A target mean nearest-neighbour distance among crystals that contain arsenic

This brief searches 9 crystals that contain arsenic for a mean nearest-neighbour distance of 2.487 Å within 0.010 Å. Candidates are calculated one by one with HSE06 in VASP.

The table gives the known mean atomic mass for every candidate.

\begin{tabular}{lrr}
\hline
candidate & structure & mean atomic mass (u) \\
\hline
CaMg2AsP & P3m1 & 38.9 \\
Ga4BiAs3 & P-43m & 89.1 \\
Ga2CdSiAs4 & I-42m & 72.5 \\
GaAsO3 & R3m & 38.5 \\
MgGa2SiAs4 & I-4 & 61.4 \\
AlGa4In3As8 & Pm & 78.1 \\
CdGeAs2 & I-42d & 83.7 \\
BeGeAs2 & I-42d & 57.9 \\
MgIn2SnAs4 & I-42m & 84.0 \\
\hline
\end{tabular}

Among crystals that contain arsenic, a higher mean atomic mass has mostly gone with a larger mean nearest-neighbour distance in earlier results. The choice follows this. Candidate one is MgGa2SiAs4: 2.422 Å. The result falls short, so a higher mean atomic mass is tried: Ga2CdSiAs4, at 72.5 u, gives 2.422 Å. As the value is below the target, AlGa4In3As8 is chosen next for its higher mean atomic mass of 78.1 u. It yields 2.491 Å. That matches the target of 2.487 Å within the tolerance, so this is the crystal looked for, found after three runs.